Among 12 films that contain antimony, I search for an ionisation energy of 4.73 eV within 0.03 eV, using PBEsol in GPAW for one candidate after another. The mean nearest-neighbour distance of each candidate is known from earlier calculations and is listed below.

| candidate | crystal structure | film | mean nearest-neighbour distance (Å) |
|---|---|---|---|
| Ga4InSb2As3(010) | Cm | 6.3 Å | 2.51 |
| AlInSbAs(11-20) | P3m1 | 6.5 Å | 2.54 |
| In3SbP2(100) | I-4m2 | 6.5 Å | 2.59 |
| LiSbTe2(100) | P-42_1m | 7.3 Å | 2.74 |
| Ge2Sb2Te5(010) | Cm | 6.0 Å | 2.75 |
| CaZn2Sb2(11-20) | P-3m1 | 8.8 Å | 2.74 |
| Ir2SbAsS2(001) | P2_1 | 5.9 Å | 2.35 |
| In3SbAs2(100) | I-4m2 | 8.9 Å | 2.66 |
| Ga5SbAs4(100) | Imm2 | 6.1 Å | 2.48 |
| Ga2In2SbAs3(010) | Cm | 10.6 Å | 2.53 |
| In2SbAs(11-20) | P3m1 | 8.9 Å | 2.66 |
| Ga3SbAs2(100) | Imm2 | 4.1 Å | 2.45 |

I chose candidates with this in mind: among films that contain antimony, earlier results show that the ionisation energy is mostly lower where the mean nearest-neighbour distance is larger.

Ge2Sb2Te5(010) comes first, and its ionisation energy is 4.38 eV.

The last result falls short, so I turn to In3SbP2(100), whose mean nearest-neighbour distance of 2.59 Å is smaller. This gives 4.72 eV.

It matches the target of 4.73 eV, so the search ends with this crystal.